Among 14 crystals of space group P4/mmm, we want one with a density of 10.90 g/cm³, accepting a deviation of up to 0.20 g/cm³. The candidates are run one by one with SevenNet-l3i5 in SevenNet. For each candidate we already know the mean atomic mass, as shown below.

| candidate | mean atomic mass (u) |
|---|---|
| Co2NiRu3 | 80.0 |
| Sr2TaRuO6 | 55.3 |
| TiTaPb2O6 | 73.9 |
| Y2TiAlO6 | 34.9 |
| AgAu2N | 129.0 |
| Ba2GeSnO6 | 56.2 |
| NaEuCd2 | 99.9 |
| CsHf2InO6 | 70.1 |
| TiSn3O6 | 50.0 |
| Ca2TiSnO6 | 34.3 |
| LaNbPb2O6 | 74.2 |
| CaZr2SnO6 | 43.7 |
| LaSc2BiO6 | 53.4 |
| SrCaZr2O6 | 40.6 |

A useful guide comes from earlier results for crystals of space group P4/mmm: where the mean atomic mass is higher, the density is mostly higher as well.

1. For the first candidate, TiSn3O6, the result is 6.34 g/cm³.
2. Since the value is too low, we picked NaEuCd2, which has a higher mean atomic mass of 99.9 u. The result is 5.53 g/cm³.
3. For NaEuCd2 the value went the wrong way, which shows that the mean atomic mass alone does not decide the outcome. Since the value is too low, we picked AgAu2N, which has a higher mean atomic mass of 129.0 u. The result is 10.75 g/cm³.

This is within the tolerance, so this crystal is the one sought.